Which of 9 films that contain nickel has an ionisation energy of 5.430 eV within 0.080 eV? The ionisation energy is calculated with PBE in the unnamed code, one candidate at a time.

Values of mean nearest-neighbour distance for all candidates, taken from earlier calculations, are as follows.

| candidate | crystal structure | film | mean nearest-neighbour distance (Å) |
|---|---|---|---|
| La2NiSnO6(010) | P2_1/c | 5.8 Å | 2.08 |
| Sr2NiMoO6(100) | I4/m | 5.6 Å | 1.96 |
| TiNiO3(10-11) | R-3 | 8.4 Å | 1.87 |
| Rb2NiTe2(010) | Immm | 8.2 Å | 2.91 |
| HfTiNi2Sn2(110) | Pmn2_1 | 11.5 Å | 2.54 |
| Ni2O3(0001) | R-3c | 4.4 Å | 1.83 |
| Y2Ni2BiSb(11-20) | R3m | 9.1 Å | 2.66 |
| Zn4NiO5(10-10) | – | 14 Å, Ni at the surface | 1.95 |
| Sr2NiWO6(100) | I4/m | 5.6 Å | 1.96 |

Previous results for films that contain nickel link a larger mean nearest-neighbour distance mostly to a lower ionisation energy, and the choice is based on this.

The first candidate, TiNiO3(10-11), gives 5.785 eV. Since the result is too high, we turn to a larger mean nearest-neighbour distance and take La2NiSnO6(010) (2.08 Å). It gives 4.485 eV. Linearly, the last two results point to a mean nearest-neighbour distance of about 1.93 Å. Among the remaining candidates, Zn4NiO5(10-10) (1.95 Å) is closest. It gives 5.435 eV. It is thus the crystal sought, identified after three runs.